Selecting a crystal from crystals of three elements by its band gap

We search 10 crystals of three elements for a crystal with a band gap of 4.17 eV, accepting deviations up to 0.20 eV. Each candidate is calculated separately with HSE06 in the unnamed plane-wave code. The crystal structures were taken from an earlier relaxation with PBEsol. Already available for every candidate is the mean atomic mass, listed in the following table.

```
candidate	structure	mean atomic mass (u)
CrPt3Si4	R3	93.7
In3Ag5O4	C2/m	79.0
HfSnO4	P2_1/m	60.2
ScAl2N3	P3m1	23.5
Sc2CoSn	P4/mmm	66.9
TiAl10W	P312	41.8
SnC2O6	C222	26.5
LiScS2	R-3m	29.0
ScTaO4	P2/c	48.3
Zn2SeS	P3m1	60.4
```

For crystals of three elements, earlier results indicate that a higher mean atomic mass mostly comes with a smaller band gap, so the next candidate is picked accordingly.

The calculation for In3Ag5O4, the first candidate, yields 0.00 eV. This is too low, so the next candidate should have a lower mean atomic mass. We choose TiAl10W, whose mean atomic mass is 41.8 u, and obtain 0.00 eV. Since the result lies below the target, we turn to a crystal with a lower mean atomic mass, namely SnC2O6 at 26.5 u. It gives 4.23 eV. This lies within the tolerance around the target of 4.17 eV, so this crystal is the one sought, found after three runs.